For Ga4SbAsP2 (Amm2), the goal is a density of 4.85 g/cm³ within 0.01 g/cm³, and the strain along [100] under uniaxial stress that gives it is sought through SevenNet-0 calculations in SevenNet. Runs are possible at -3, -1.5, 0, +1.5 and +3 % only, so the answer has to be one of these settings.

The first run, at 0 %, gives 4.79 g/cm³. It is known that stretching a crystal usually lowers its density. With the current value too low, this points to -1.5 %, and the result there is 4.82 g/cm³. Drawing a straight line through the last two results puts the target at about -3.0 %. Of the available settings, -3 % is nearest, and it gives 4.85 g/cm³. That result lies close enough to 4.85 g/cm³, so no further run is needed.

The table that follows gives every run in the sequence in which it was carried out.

\begin{tabular}{lr}
\hline
strain (\%) & density (g/cm³) \\
\hline
0 & 4.79 \\
-1.5 & 4.82 \\
-3 & 4.85 \\
\hline
\end{tabular}